# The Young's modulus of crystals that contain oxygen: a search for a set value

Which of 13 crystals that contain oxygen has a Young's modulus of 374.3 GPa, within 10.0 GPa? We calculate the Young's modulus for one candidate at a time, with PET-OMat-S in UPET.

We already have the volume per atom for all candidates from earlier calculations. They are listed below.

```
candidate	structure	volume per atom (Å³)
CaRuO3	cubic perovskite	12.004
SiO2	I4_1/amd	8.818
Nb2IrWO8	Cmm2	12.009
LaAlO3	R-3c	11.140
Mg3BeO4	I-42m	10.767
HfAg2WO6	C2	16.879
Co2PtO4	Imma	11.493
CdCuO2	P3m1	14.046
Ba2YNbO6	Fm-3m	15.611
Sr2VPtO6	P4/mmm	12.571
In2NiSnO6	P-6m2	13.048
Bi2SeO2	I4/mmm	19.061
PbZrO3	cubic perovskite	14.677
```

The volume per atom helps us here. In earlier results for crystals that contain oxygen, crystals with a larger volume per atom mostly had a lower Young's modulus.

The search begins with CaRuO3, which gives 130.4 GPa. This lies below the target. So we move to a smaller volume per atom. SiO2 has 8.818 Å³ and gives 376.7 GPa. So this is the crystal we were looking for.